This search concerns Al5BP3N3 (Cm). We want the pressure at which its density is 2.870 g/cm³, within 0.020 g/cm³. All runs use PBEsol in Quantum ESPRESSO 7.5. You can run the calculation at 0, 3, 6 and 12 GPa, but at no other setting.

The search starts at 0 GPa, with a result of 2.810 g/cm³.

The value so far is too low. Since pressure raises the density, we move to 3 GPa. It gives 2.879 g/cm³.

We are close enough to 2.870 g/cm³ now, so we stop. In total we made two runs.

An interpolation between the runs puts exactly 2.870 g/cm³ at about 2.61 GPa.